Which of 9 crystals of space group P3m1 has a volume per atom of 11.03 Å³, within 0.50 Å³, is determined by calculating the volume per atom of one candidate at a time with CHGNet 0.3.0 in the chgnet package.

The following table lists the mean atomic mass, already known, for each candidate.

| candidate | mean atomic mass (u) |
|---|---|
| GaAlAs2 | 61.6 |
| GaAlN2 | 31.2 |
| AlGa2P3 | 43.2 |
| Si3GeC4 | 25.6 |
| Zr3Mn8Si | 61.8 |
| MgZn2O3 | 33.8 |
| GaAlP2 | 39.7 |
| Cd4HgSe5 | 104.5 |
| Si5Ge3 | 44.8 |

Earlier results for crystals of space group P3m1 show that those with a higher mean atomic mass mostly have a larger volume per atom. This guides the choice of candidates.

The search begins with AlGa2P3, which gives 20.86 Å³. Since the value exceeds the target, the search moves to a lower mean atomic mass and takes Si3GeC4 (25.6 u). Its result is 11.09 Å³. With this result the target of 11.03 Å³ is met within the tolerance, and the search among the crystals ends here.